**GaSb (zinc blende): share of Ga replaced by Al needed for a given mean nearest-neighbour distance**

At which share of Ga replaced by Al does GaSb (zinc blende) have a mean nearest-neighbour distance of 2.725 Å? Tolerance 0.001 Å. Runs use revPBE in SIESTA. The available settings are 0, 25, 50, 75 and 100 %. Nothing in between can be run.

Run 1, at 75 %, gives 2.720 Å. Too low. Probe at 50 % to find the direction. It gives 2.721 Å.

Good direction. Not enough. Tried 25 %: 2.725 Å. Close enough to 2.725 Å. Search done after three runs.